Calculations with PBEsol, run in VASP, were used to find the thickness of a hydrogen-capped film with (10-10) faces that brings the band gap of SiGe2Sn (P6_3mc) to 0.259 eV, allowing a deviation of 0.040 eV. For this question the available runs cover 3.6, 7.1, 10.7 and 14.3 Å only.

The first run, at 7.1 Å, gives 0.680 eV. The value is too high so far, and with a single data point the direction is not yet known. The second run, at 3.6 Å, comes out at 1.152 eV. Since the step led away from the target, the next setting, 10.7 Å, lies on the opposite side. It gives 0.381 eV. Still short of the target after a step in the right direction, the next run goes on to 14.3 Å and gives 0.267 eV. The result lies within the allowed deviation from the target, so the search ends after four runs.